## Maximum zone-centre phonon frequency without LO shift across crystals of three elements: searching for a target value

We have 12 crystals of three elements and want the one whose maximum zone-centre phonon frequency without LO shift is 482.73 cm⁻¹, give or take 20.00 cm⁻¹. Each candidate is calculated separately with PET-MAD-S 1.6 in UPET.

Here are the bulk moduli of the candidates, taken from calculations done before:

\begin{tabular}{lrr}
\hline
candidate & structure & bulk modulus (GPa) \\
\hline
CuAgSn & R-3m & 78.96 \\
HfGe5N8 & R-3m & 226.87 \\
Al3Ga4P7 & R3m & 79.27 \\
LiSbS3 & R3c & 50.72 \\
SrInN & P4\_2/mmc & 60.98 \\
Sc5PN4 & I4/m & 159.14 \\
Ge2TeSe & P4/mmm & 55.77 \\
TiAl2Ag & P-6m2 & 94.07 \\
Al7As5P2 & R3m & 70.74 \\
Ti3CN2 & Cmmm & 252.20 \\
Mg4SnN4 & P-43m & 116.27 \\
Cd2NF & R-3m & 97.61 \\
\hline
\end{tabular}

Earlier results for crystals of three elements show that those with a higher bulk modulus mostly have a higher maximum zone-centre phonon frequency without LO shift. That is a useful guide when choosing the next candidate. First up is Al7As5P2, with a maximum zone-centre phonon frequency without LO shift of 448.07 cm⁻¹. The result is below the target, so I moved to a crystal with a higher bulk modulus, namely Al3Ga4P7 (79.27 GPa). That gives 472.98 cm⁻¹. So this crystal is the one, found after two runs.